# Minimum direct gap of SiGeO4 (P-42_1m) as a function of strain along [001] under uniaxial stress

The target is a minimum direct gap of 4.958 eV for SiGeO4 (P-42_1m), within 0.009 eV. I varied the strain along [001] under uniaxial stress and calculated each setting with HSE06@PBE in GPAW. Before these calculations, the structures were relaxed with PBEsol. The runs are limited to 0, +0.5, +1 and +1.5 %.

Starting at +1 %, I got 4.838 eV. This is too low. I needed a second point to see the direction. At +0.5 % I get 4.898 eV. The linear estimate from the last two runs is about 0.00 %. I used 0 %, the closest setting, and got 4.958 eV. This is close enough to 4.958 eV. The search ends after three runs.